Question: at which strain along [010] under uniaxial stress does the volume per atom of Ni3PtSi4 (Pm) reach 12.941 Å³, within 0.006 Å³? Calculations with CHGNet 0.3.0 in the chgnet package are used to answer it. Runs are available only at -3, -1.5, 0, +1.5 and +3 %.

Run 1 was made at 0 % and gave 12.987 Å³. Current result: too high. It is known that stretching a crystal usually gives it more volume. That points to -1.5 %, which gives 12.969 Å³. From the last two points, a linear estimate places the target at about -3.8 %. The run at -3 %, the closest setting, returns 12.941 Å³. Since this is within tolerance, the search ends after three runs.